Matching a wanted maximum zone-centre phonon frequency without LO shift within crystals of space group R-3m

Among 12 crystals of space group R-3m, we look for a maximum zone-centre phonon frequency without LO shift of 402 cm⁻¹ within 20 cm⁻¹, calculating one candidate after another with PBE in VASP.

Earlier calculations give the volume per atom of each candidate:

```
candidate  volume per atom (Å³)
ZrTaSi2                   18.28
BaSrF4                    18.73
Li7Cu2N3                  10.93
Ti2Si                     17.47
NaRuO2                    11.11
NaSbF4                    14.86
HfSi5N8                    9.35
SnPbTe2                   34.18
Hf3PtS8                   22.33
ZrTaGe2                   19.28
YSc4N5                    12.16
YAlN2                     11.57
```

Among crystals of space group R-3m, a larger volume per atom has mostly gone with a lower maximum zone-centre phonon frequency without LO shift in earlier results, and the search uses this as a guide.

We begin with YSc4N5, which gives 612 cm⁻¹. Too high. The next choice is BaSrF4, whose volume per atom of 18.73 Å³ is larger, and its result is 292 cm⁻¹. A linear estimate from the last two results gives a volume per atom of about 16.47 Å³. The closest remaining candidate is Ti2Si, at 17.47 Å³, which yields 407 cm⁻¹. That meets the target of 402 cm⁻¹ within the tolerance. The search ends here, after three runs.